The question to be answered is which of 10 crystals that contain carbon has a formation energy of 0.358 eV/atom, within 0.050 eV/atom. The formation energy is calculated for one candidate at a time with PBE in VASP.

The table below lists the volume per atom of the candidates, taken from earlier calculations.

```
candidate,structure,volume per atom (Å³)
LiAgC12,P6/mmm,13.1
Ti8V2C3N3,P3m1,11.5
V6AlSiC4,P-6m2,10.8
Mn2CrPC,Cmcm,10.6
HfSiSnC,Pmm2,18.5
HfTaWC3,C2/c,11.3
TiTaCN,R3m,10.5
Si7SnC8,Pm,11.2
SnC,zinc blende,16.5
Si4Ge4SnC,R3m,21.0
```

Earlier results for crystals that contain carbon show that those with a larger volume per atom mostly have a higher formation energy. This is used to guide the choice of the next candidate.

The search is begun with Ti8V2C3N3, for which -0.969 eV/atom is obtained.

A value below the target calls for a crystal with a larger volume per atom. The choice falls on Si4Ge4SnC (21.0 Å³), which yields 0.350 eV/atom.

The target of 0.358 eV/atom is met by Si4Ge4SnC, for which 0.350 eV/atom is obtained. In all, two runs were needed.